At which share of S replaced by Se does the effective hole mass of CuCSN (R3m) come to 0.613 mₑ, within 0.008 mₑ? This is determined here by calculations with r2SCAN, carried out in the unnamed code. Runs can be performed at 0, 25, 50, 75 and 100 %, and at no settings in between.

A first calculation at 0 % returns 0.701 mₑ. The opening run sat at one end of the available settings, and the value it produced was too high. The remaining candidates all lie on one side, so 25 % comes next. Its result is 0.658 mₑ. A linear estimate from the last two results places the target near 51 %, so the next run is at 50 %, the closest available setting. It yields 0.613 mₑ. Since this falls within the tolerance, the search is finished.